# Finding the biaxial strain in the (0001) plane that gives Ga4C (R-3m) a chosen volume per atom

The task is to find the biaxial strain in the (0001) plane at which Ga4C (R-3m) has a volume per atom of 18.700 Å³, to within 0.030 Å³. The calculations use r2SCAN in VASP 6.6.1. Only the following settings are available for runs: -1, -0.5, 0, +0.5 and +1 %.

At +1 %, the starting point, the result is 18.864 Å³. Here stretching a crystal usually gives it more volume. With the value so far too high, that places the next run at 0 %, and the result there is 18.578 Å³. A straight line through the last two runs reaches the target at about +0.43 %. The nearest available setting is +0.5 %, which gives 18.721 Å³. The value falls within the tolerance, so no further runs are needed. In all, the search took three runs.

It helps to see all the runs together. The table gives them in the order in which they were done.

```
strain (%)  volume per atom (Å³)
1                         18.864
0                         18.578
0.5                       18.721
```